**A target band gap among crystals that contain phosphorus**

Task: find, among 9 crystals that contain phosphorus, a crystal whose band gap is 1.196 eV (tolerance 0.050 eV). Method: PBE+D3, program: GPAW, one candidate per run. Before these calculations, the structures were relaxed with LDA. The candidates, with their known mean atomic mass:

| candidate | mean atomic mass (u) |
|---|---|
| In4Sb2AsP (I-4) | 101.09 |
| Al2AsP (P3m1) | 39.96 |
| Al3AsP2 (Imm2) | 36.30 |
| GaIn2P3 (Cm) | 65.38 |
| In4Sb2AsP (Aem2) | 101.09 |
| Mg2PbPBr3 (P4/mmm) | 75.21 |
| InP (zinc blende) | 72.90 |
| GaIn2P3 (Imm2) | 65.38 |
| Ag2BiPO6 (R3) | 55.17 |

Earlier results for crystals that contain phosphorus show that those with a higher mean atomic mass mostly have a smaller band gap. This guides the choice of the next candidate.

First candidate: Ag2BiPO6, with 0.000 eV. To raise the result, Al3AsP2 is taken next, with a lower mean atomic mass of 36.30 u. It gives 1.430 eV. Fitting a straight line to the last two results gives a mean atomic mass of roughly 39.39 u. Of those left, Al2AsP (P3m1) (39.96 u) is nearest, and its value is 1.253 eV. After three runs, the search stops here. The rule and the results so far place the mean atomic mass of the wanted crystal between 39.96 u and 55.17 u. No untried candidate has a mean atomic mass in that range. The closest value came from Al2AsP (P3m1), with 1.253 eV.